Calculations with PBE, run in VASP, are used to find the biaxial strain in the (100) plane that gives TaNbV2O10 (Pm) a density of 3.878 g/cm³ within 0.005 g/cm³. Calculations are possible at -0.5, 0, +0.5 and +1 % and at no other settings.

The first run, at 0 %, gives 3.944 g/cm³.

As stretching a crystal usually lowers its density, and the present result is too high, the setting +1 % lies on the appropriate side. Its run gives 3.877 g/cm³.

Since this is within the tolerance, the search is closed, having taken two runs in total.

For exactly 3.878 g/cm³, interpolation between the runs gives a setting of about +0.985 %.